This search asks which biaxial strain in the (001) plane gives TaRuWMo (F-43m) a volume per atom of 16.16 Å³, within 0.03 Å³. The calculations are done with PBE in SIESTA. Runs can be done at 0, +1, +2 and +3 %, but not at any setting in between or beyond.

The search begins at 0 %, with a result of 15.96 Å³. So far the value is too low. Since stretching a crystal usually gives it more volume, the next setting to try is +2 %, which gives 16.34 Å³. A straight line through the last two runs reaches the target at about +1.1 %. The nearest available setting is +1 %, which gives 16.15 Å³. That meets the target of 16.16 Å³. The search is complete after three runs.